The band gap of PbSe (rock salt) was calculated with VASP 6.6.1 at the r2SCAN level for several values of the biaxial strain in the (001) plane, until a value of 0.76 eV was reached within 0.01 eV. The search is limited to the values -2, -1, 0, +1 and +2 %, at which calculations can be performed.

A first run at 0 % gave 0.67 eV.
The value was too low. To establish the direction of the change, a further run was carried out at −1 %, which gave 0.61 eV.
Since the previous change moved the result away from the target, the next run was made on the opposite side, at +1 %, yielding 0.72 eV.
A linear estimate from the previous two runs suggests +1.7 %. Accordingly, +2 % was chosen as the nearest available setting, yielding 0.76 eV.
This result agrees with the target within the tolerance, so that no further runs were required.

All runs described above are listed in the following table in the order in which they were performed.

| strain (%) | band gap (eV) |
|---|---|
| 0 | 0.67 |
| −1 | 0.61 |
| 1 | 0.72 |
| 2 | 0.76 |